Search over biaxial strain in the (001) plane for Mg3ZnO4 (Cmmm). Target static permittivity: 13.6 ± 0.2. Method PBEsol, program VASP. The grid of settings is fixed at -1.2, 0, +1.2 and +2.4 %, so every run has to use one of these.

Run 1: 0 %, result 12.7. Below target. One run does not show which way to go, so +2.4 % is tried next: 15.0.

Drawing a line through the last two results gives about +0.9 %. At +1.2 % the result is 13.6. At +1.2 % the result, 13.6, meets the target of 13.6.